### Finding the biaxial strain in the (001) plane that gives AlIn4Sb3P2 (Imm2) a desired strain normal to the plane

At which biaxial strain in the (001) plane does the strain normal to the plane of AlIn4Sb3P2 (Imm2) come to 0.54 %, within a tolerance of 0.10 %? To answer this, a series of LDA calculations was run in SIESTA 5.4.2. Calculations are available only at -1, -0.5, +0.5 and +1 %, so the answer can be given only in terms of these settings.

Starting at +0.5 %, the first run returns −0.56 %. The present value is too low. Given that a crystal that is stretched in a plane usually gets thinner across it, the appropriate step is towards −0.5 %, and the run at that setting returned 0.58 %.

The result is thus within the tolerance, which concludes the search after two runs. Between the runs already made, the value of exactly 0.54 % would be reached at roughly −0.465 %, according to an interpolation.